For AlGa3O6 (R3), the question is which share of Ga replaced by In yields a density of 6.162 g/cm³, within 0.040 g/cm³. The answer is sought through PBEsol calculations performed with VASP. Only the settings 0, 33.3, 66.7 and 100 % are accessible to the calculations.

The first run, at 100 %, gives 6.710 g/cm³.

An extreme setting was used for the first run, and the resulting value exceeded the target. The remaining settings all lie on one side of it. Of these, 66.7 % came next and gave 6.587 g/cm³.

The change was in the right direction but insufficient. Continuing to 33.3 % yields 6.168 g/cm³.

This meets the target within the tolerance. The search concludes after three runs.

All runs are summarised in the following table in chronological order.

| share replaced (%) | density (g/cm³) |
|---|---|
| 100 | 6.710 |
| 66.7 | 6.587 |
| 33.3 | 6.168 |